Suppose we need a crystal with a density of 6.818 g/cm³, within 0.300 g/cm³, and we have 11 crystals of space group P4/nmm to choose from. The density is calculated with PET-OMat-S in UPET, one candidate at a time. We already know the mean atomic mass for all candidates, and it is listed below.

| candidate | mean atomic mass (u) |
|---|---|
| NaCuTe | 71 |
| KNaInHg | 94 |
| WO3 | 58 |
| NbMo | 94 |
| TiTaCu | 97 |
| CeIr2P2 | 117 |
| Ti2NiCu | 54 |
| CuAuAs | 112 |
| ZrSiTe | 82 |
| TaCrN | 82 |
| Ta2Ni3 | 108 |

Earlier work on crystals of space group P4/nmm shows a trend that helps here, since a higher mean atomic mass tends to come with a higher density. Following this trend, we can pick the next candidate more sensibly. We begin with TaCrN, whose density comes out as 12.163 g/cm³. The result is too high. Following our rule, we turn to Ti2NiCu, which has a lower mean atomic mass of 54 u, and obtain 6.498 g/cm³. From a linear estimate based on the last two results, the target lies at a mean atomic mass of about 56 u. Among those left, WO3 is nearest (58 u) and gives 6.707 g/cm³. Since this result falls within the tolerance, we have found the crystal that matches 6.818 g/cm³, after three runs.